Exercise: which of 11 crystals that contain zinc has a formation energy of -0.5334 eV/atom, within 0.0600 eV/atom? The formation energy is calculated with PBE in VASP, one candidate at a time.

Start with what is known. Earlier calculations give the following mean nearest-neighbour distances for the candidates.

| candidate | mean nearest-neighbour distance (Å) |
|---|---|
| MgZnGeO4 (C2/m) | 1.876 |
| Zn2CdSnO4 (P1) | 2.056 |
| Zn2SeS (R-3m) | 2.599 |
| ZnCdO2 (Cm) | 2.055 |
| MgZn5S6 (Cm) | 2.364 |
| ZnBeCd3Te4Se (C222) | 2.611 |
| Mg2ZnCdO4 (Imm2) | 2.116 |
| Zn2Ni3Pt (C2/m) | 2.565 |
| MnZn3Cd2O6 (P3m1) | 2.037 |
| ZnCu3O4 (Imm2) | 1.983 |
| LaZn2GaAs (P4/nmm) | 2.682 |

To choose, we look at earlier results for crystals that contain zinc. There, a higher formation energy mostly goes with a larger mean nearest-neighbour distance.

1. The first candidate is Mg2ZnCdO4. Its formation energy comes out as -1.8633 eV/atom.
2. The value is below the target. The next candidate should have a larger mean nearest-neighbour distance. We take LaZn2GaAs, whose mean nearest-neighbour distance is 2.682 Å. The result is -0.5111 eV/atom.

This is the crystal sought. We found it after two runs.